Goal: find which of 14 films with (110) faces that contain phosphorus has an ionisation energy of 5.360 eV, within 0.070 eV. We calculate the ionisation energy one candidate at a time with PBE in the unnamed code.

From earlier calculations we already know the mean nearest-neighbour distance for every candidate. Here they are:

| candidate | crystal structure | film | mean nearest-neighbour distance (Å) |
|---|---|---|---|
| Ga2SbP(110) | – | 9 Å, P at the surface | 2.473 |
| In3As2P(110) | – | 13 Å, P at the surface | 2.622 |
| Al2AsP(110) | – | 8 Å, As at the surface | 2.374 |
| B7As2P5(110) | – | 11 Å, As at the surface | 1.947 |
| In2PN(110) | – | 8 Å, N at the surface | 2.287 |
| InP(110) | zinc blende | 10.5 Å | 2.560 |
| BP(110) | – | 11 Å, P at the surface | 1.939 |
| Li5Zn7Ag2P7(110) | – | 14 Å, Ag at the surface | 2.468 |
| NbP(110) | I4_1md | 14.2 Å | 2.500 |
| MgSiP2(110) | I-42d | 4.1 Å | 2.241 |
| AlB2P3(110) | Cmc2_1 | 5.2 Å | 1.993 |
| B7P5N2(110) | – | 11 Å, N at the surface | 1.804 |
| Li5Zn7In2P7(110) | – | 14 Å, In at the surface | 2.492 |
| Ga5Sb3P2(110) | – | 11 Å, P at the surface | 2.533 |

Earlier work on films with (110) faces that contain phosphorus suggests a rule of thumb: where the mean nearest-neighbour distance is larger, the ionisation energy is mostly lower. We follow it here.

Run 1 is MgSiP2(110), and the ionisation energy comes out as 5.648 eV. The last result is above the target, so the search moves to a larger mean nearest-neighbour distance. Al2AsP(110), with 2.374 Å, gives 5.456 eV. Going by a linear estimate, the target sits at a mean nearest-neighbour distance of about 2.441 Å. We ran Li5Zn7Ag2P7(110) (2.468 Å), the closest left, and got 4.528 eV. After three runs, the search ends without a suitable crystal. By the guiding rule and what we've computed, its mean nearest-neighbour distance should lie between 2.374 Å and 2.468 Å. No untried candidate does. The best we got was 5.456 eV, for Al2AsP(110).